Which of 9 crystals of space group Cm that contain tellurium has an effective hole mass of 0.095 mₑ within 0.020 mₑ? To answer this, candidates were calculated one after another using PBEsol as implemented in VASP 6.6.1.

For reference, the values of band gap obtained in earlier calculations are summarised below for all candidates.

```
candidate       band gap (eV)
Zn2CdHgTe4              0.390
CdHg3Pb2Te4Se2          0.536
MgZn4CdTe6              1.072
Mg5TeSe3S               1.536
Zn4Be2Te3Se3            1.341
Mg2Cd4Te5Se             0.983
Zn3HgTeSe3              0.371
Be6Te5S                 1.699
ScGe2BiTe4Se            0.565
```

For crystals of space group Cm that contain tellurium, earlier calculations indicate that the effective hole mass is mostly larger where the band gap is larger. This relation informed the order in which candidates were examined.

Starting with ScGe2BiTe4Se, the calculated effective hole mass is 0.222 mₑ. The value lies above the target. The next candidate, Zn2CdHgTe4, has a smaller band gap of 0.390 eV and yields 0.090 mₑ. Its value matches the target of 0.095 mₑ within the tolerance, so this is the crystal being looked for.